### Locating a target effective hole mass for CsF (rock salt) by scanning the pressure

The target is an effective hole mass of 1.485 mₑ (within 0.020 mₑ) for CsF (rock salt). Calculations with r2SCAN in VASP 6.6.1 locate the required pressure. The accessible settings are limited to 0, 2, 4 and 6 GPa.

The first run, at 0 GPa, gives 1.966 mₑ.

Here the first setting, taken from one end of the range, gave too high a result. Consequently, the search moves to 4 GPa, which gives 1.585 mₑ.

Further along, at 6 GPa, the result is 1.485 mₑ.

This lies within the tolerance of the target, so the search ends after three runs.